### A crystal with the wanted bulk modulus among crystals that contain aluminium

Target: a bulk modulus of 68 GPa, within 5 GPa, for one of 15 crystals that contain aluminium. Calculations are done one at a time with PET-OMat-S in UPET 0.3.1. The table below gives the volume per atom of the candidates as found in earlier calculations.

\begin{tabular}{lr}
\hline
candidate & volume per atom (Å³) \\
\hline
Al6Co2Ni2CuPt (Pmm2) & 12.6 \\
La6AlSb (P4/mmm) & 31.2 \\
GaAl3As4 (Pm-3m) & 18.9 \\
LaAlRu (Imma) & 20.2 \\
Al2In3SbAs4 (R3m) & 28.3 \\
Al2Co (P-3m1) & 13.6 \\
Al3Ni5Ge2 (P4/mmm) & 12.4 \\
TiAlInP3 (P3m1) & 23.0 \\
Al3Mo3SiGe2 (C2) & 14.9 \\
AlCuRh (Pmmm) & 16.2 \\
Al7Ag (R-3m) & 16.6 \\
AlNiPdBi (Pmn2\_1) & 17.4 \\
Al8Ni2PtRu (C2) & 15.6 \\
TiAlWC (P6\_3mc) & 13.5 \\
AlNiCuIr (Pmmm) & 12.6 \\
\hline
\end{tabular}

Earlier results for crystals that contain aluminium show that those with a larger volume per atom mostly have a lower bulk modulus. This guides the choice. The first calculation, for AlNiCuIr, gives 194 GPa. The result is above target. Next comes Al2In3SbAs4, whose volume per atom is larger at 28.3 Å³, and it gives 50 GPa. To bring the value up, TiAlInP3 is chosen (volume per atom 23.0 Å³, smaller). Result: 70 GPa. That matches. Search done after three runs.